# Control of the electron affinity of GeP (single layer) by the biaxial strain in its plane

For GeP (single layer), we search for the biaxial strain in its plane that gives an electron affinity of 3.288 eV, within 0.010 eV, using PBE0@PBE as implemented in GPAW. A relaxation with r2SCAN provides the crystal structures used here. We compute this quantity only at -1, -0.5, 0, +0.5 and +1 %.

Starting at 0 %, we obtain a value of 3.368 eV. This lies above the target, and one point cannot show how the value changes, so a second run follows at +1 %. It gives 3.445 eV.

A linear estimate from the last two runs puts the target near −1.04 %, so we run at −1 %, the closest available setting, and obtain 3.262 eV. A straight line through the last two runs reaches the target at about −0.72 %. The nearest available setting, −0.5 %, gives 3.312 eV. No setting meets the tolerance. The target of 3.288 eV lies between the results for the neighbouring settings −1 % and −0.5 %, but neither falls close enough. The closest is −0.5 %, with 3.312 eV, and a straight line between the two results reaches the target at about −0.74 %.